Here we have 11 crystals that contain lanthanum, and we look for one with an elastic constant C11 of 109.45 GPa, within 6.00 GPa. The elastic constant C11 is calculated for one candidate at a time with SevenNet-0 in SevenNet 0.13.0.

Before we start, it helps to look at the formation energy of each candidate. These values come from earlier calculations:

```
candidate	structure	formation energy (eV/atom)
LaYGa2O6	P-3m1	-2.68
LaScAl2O6	P-3m1	-3.15
KLaRu2O6	P4/mmm	-1.72
LaAuSi	I4_1md	-0.85
KLaHf2O6	P4/mmm	-3.33
LaAl2Pb2	P-3m1	-0.15
La2AlBiO6	P4/mmm	-2.39
LaTaSn2O6	R-3	-2.32
LaLu2AlO6	R3	-3.36
LaYSc2O6	R3	-3.43
CsLaPb2O6	P4/mmm	-1.60
```

Earlier results tell us something useful about crystals that contain lanthanum: when the formation energy is higher, the elastic constant C11 is mostly lower. This guides which candidate we pick.

First we calculate KLaRu2O6 and get an elastic constant C11 of 216.44 GPa.

That is too high, so next we try a crystal with a higher formation energy: LaAl2Pb2, whose formation energy is -0.15 eV/atom. It gives 63.22 GPa.

The linear estimate from the last two results is a formation energy of about -0.62 eV/atom. Among those left, LaAuSi is nearest at -0.85 eV/atom, and its result is 113.22 GPa.

That is the crystal we wanted. The search ends here.